Target: a mean nearest-neighbour distance of 2.275 Å (tolerance 0.001 Å) for TiBe3 (R-3m), adjusted through the strain along [11-20] under uniaxial stress. Method: CHGNet 0.3.0, the chgnet package. The computed settings are restricted to 0, +0.8, +1.6 and +2.4 %.

Starting at +1.6 %, the calculation gives 2.270 Å. Too low. With only one run, the direction is unknown, so 0 % was tried next. The result is 2.275 Å. This is within the tolerance, and the search ends after two runs.